I look among 10 crystals that contain zinc for one with a formation energy of −0.87 eV/atom within 0.07 eV/atom, calculating each candidate in turn with PBE in VASP. Earlier calculations provide the mean nearest-neighbour distance for each candidate, as follows.

```
candidate          mean nearest-neighbour distance (Å)
Zn2SeS (P-4m2)                                  2.4003
Mg3ZnTe3Se (R3m)                                2.6813
Mg5ZnAl2 (Amm2)                                 2.9661
Mg3ZnN (Pm-3m)                                  2.3220
Zn2CdCu2O5 (R3m)                                2.0070
Ba2ZnS3 (Pnma)                                  2.6439
MgZnO2 (Cmmm)                                   1.9706
MgZn2O3 (Cm)                                    1.9943
Zn4Ni5Sn (P4/mmm)                               2.5433
ZnAu2Sb2 (I4/mmm)                               2.9290
```

For crystals that contain zinc, a larger mean nearest-neighbour distance has mostly gone with a higher formation energy in earlier results, and this guided my choice.

Starting with ZnAu2Sb2, I obtain a formation energy of 0.16 eV/atom. To bring the value down, I pick Zn2SeS, with a smaller mean nearest-neighbour distance (2.4003 Å), and get −0.75 eV/atom. A linear estimate gives a mean nearest-neighbour distance of about 2.3306 Å. The nearest remaining candidate is Mg3ZnN with 2.3220 Å, and its result is −0.33 eV/atom. Contrary to the rule of thumb, Mg3ZnN took the value further from the target. The mean nearest-neighbour distance clearly does not decide everything, and I go on. Since the value is above the target, I choose Zn2CdCu2O5, whose mean nearest-neighbour distance is smaller at 2.0070 Å. Its result is −0.88 eV/atom. This crystal meets the target of −0.87 eV/atom, which ends the search.